# Finding the pressure that gives Zn2TeS (P3m1) a chosen volume per atom

The question here is at which pressure the volume per atom of Zn2TeS (P3m1) reaches 23.371 Å³, within 0.040 Å³. We answer it with PET-OMat-S+D3(BJ) calculations in UPET 0.3.1. Keep in mind that runs are possible only at 0, 0.5, 1 and 2 GPa, and at no other setting.

The first run is at 0 GPa, and it gives 23.734 Å³. The value so far is too high. We know that pressure lowers the volume per atom, so the next setting should be on the side this points to. That is 0.5 GPa, and it gives 23.540 Å³.

The linear estimate from the last two runs is about 0.94 GPa. We take 1 GPa, the nearest setting we have, which gives 23.348 Å³. That falls within the tolerance, so we are done.